The biaxial strain in the (001) plane at which ScTaMo2 (P2/m) reaches a target in-plane stress

For ScTaMo2 (P2/m), we search for the biaxial strain in the (001) plane that gives an in-plane stress of 2.1 GPa within 0.5 GPa. The calculations use PET-OMAD-S in UPET 0.3.1. Calculations are possible at -2, -1, +1 and +2 % and at no intermediate or further settings.

Our first run uses −2 % and returns −5.0 GPa.

The current result is too low. It is known that more stretching needs more tensile stress. The search accordingly steps to +1 %, where the value becomes 2.3 GPa. The value falls within the tolerance, and the search concludes here.